At which strain along [010] under uniaxial stress does the mean nearest-neighbour distance of CdSiGeSnO7 (P1) reach 1.7530 Å, within 0.0004 Å? r2SCAN calculations in VASP answer this. The set of possible settings consists of -2.4, -1.2, 0, +1.2 and +2.4 % and nothing in between.

We begin with -1.2 %. The result is 1.7549 Å.

We know that stretching a crystal usually moves its atoms apart. With the current value too high, this points to -2.4 %, which yields 1.7531 Å.

This matches the target 1.7530 Å within the tolerance, so no further run is needed. The search uses two runs.